Which of 14 crystals that contain gallium has a formation energy of -0.55 eV/atom, within 0.07 eV/atom? To find out, I calculated the formation energy of the candidates one at a time with PBE in Quantum ESPRESSO 7.5. For each candidate, the mean nearest-neighbour distance has been calculated previously and is given in the following table.

```
candidate   structure  mean nearest-neighbour distance (Å)
Ga2TeS2        I4_1md                                2.376
MnAlGa2       Heusler                                2.776
Ga2CuO4        spinel                                2.004
GaIn3As2N2         Pm                                2.249
ZnGa2Ir2       I4/mmm                                2.593
Ga2SbAs        Pmc2_1                                2.541
GaMo6As          Pm-3                                2.550
Ga2CdO4        spinel                                2.057
ZnGaInTe4         I-4                                2.707
AlGaIn2Se6      P-6m2                                2.605
NaGaO2         P4/mmm                                2.067
Ga3InSb3As        R3m                                2.624
LiGa2        fluorite                                2.595
YGaH2O4            Pm                                1.436
```

In earlier results for crystals that contain gallium, the mean nearest-neighbour distances and formation energies mostly rise together, a larger mean nearest-neighbour distance going with a higher formation energy. I used this when choosing among the candidates.

Starting with Ga3InSb3As, I obtained a formation energy of -0.16 eV/atom.

The result being too high, the next candidate was Ga2SbAs, which has a smaller mean nearest-neighbour distance (2.541 Å). It gave -0.22 eV/atom.

A linear estimate from the last two results gives a mean nearest-neighbour distance of about 2.084 Å. The closest remaining candidate is NaGaO2, with 2.067 Å, which gave -1.31 eV/atom.

The last two results, taken on a straight line, point to a mean nearest-neighbour distance of about 2.397 Å. With 2.376 Å, Ga2TeS2 comes nearest of the remaining candidates, and its result was -0.57 eV/atom.

This crystal is therefore the one sought, found after four runs.